Using PBEsol in VASP, we calculate the volume per atom of Si (diamond) at several settings of the share of Si replaced by C, looking for the one that gives 20.1 Å³ within 0.7 Å³. Runs are available at 0, 12.5, 50, 75 and 100 % and at no other settings.

The first run, at 100 %, gives 5.6 Å³.
The value from the first run, made at the end of the range, is too low. The remaining settings all lie on one side, so 50 % comes next. It yields 10.4 Å³.
We are closer but not there yet. A run further on, at 12.5 %, gives 17.2 Å³.
The last step went the right way but not far enough, so we go further, to 0 %. This gives 20.1 Å³.
This result is close enough to the target, so the search stops after four runs.